For SnO2 (Pbcn), an electronic permittivity of 4.327 is wanted, with a tolerance of 0.006. The biaxial strain in the (001) plane is changed from run to run, and the electronic permittivity is calculated each time with r2SCAN in the unnamed code. For this question, the settings at which runs can be carried out are 0, +0.8, +1.6 and +2.4 %, and no others.

The first run is made at +1.6 %, and a value of 4.282 is obtained. This value is too low. From a single run it cannot be told in which direction to go, so a second run is made at +2.4 %. It gives 4.325. This is within the tolerance, so the search is complete.